Which of the crystals that contain ruthenium has the desired mean nearest-neighbour distance?

Among 10 crystals that contain ruthenium, the search is for a crystal with a mean nearest-neighbour distance of 2.75 Å, allowing 0.03 Å. Each candidate's mean nearest-neighbour distance is computed in turn with r2SCAN in VASP 6.6.1. The table below gives the known mean atomic mass of every candidate.

| candidate | mean atomic mass (u) |
|---|---|
| TiRuCN (P3m1) | 43.74 |
| NbAl2Ru (I-4m2) | 61.98 |
| Ca2LuRuO6 (C2/m) | 45.22 |
| NbRu2Mo (I4/mmm) | 97.75 |
| TaRuSb (half-Heusler) | 134.59 |
| Ir3RuO8 (R-3) | 67.14 |
| ZrRuSi (Pnma) | 73.46 |
| ScRuGe (P-62m) | 72.89 |
| RuSe4 (C2/m) | 83.39 |
| Li4NiRu3O8 (R-3m) | 32.35 |

The choice of candidates is guided by a trend seen in earlier results for crystals that contain ruthenium, in which a higher mean atomic mass is mostly accompanied by a larger mean nearest-neighbour distance. Beginning with TiRuCN, the mean nearest-neighbour distance is found to be 2.05 Å. The result falls short of the target, and the search turns to a higher mean atomic mass. The choice is NbRu2Mo, at 97.75 u, which yields 2.75 Å. This crystal is therefore the one sought, and the search ends here.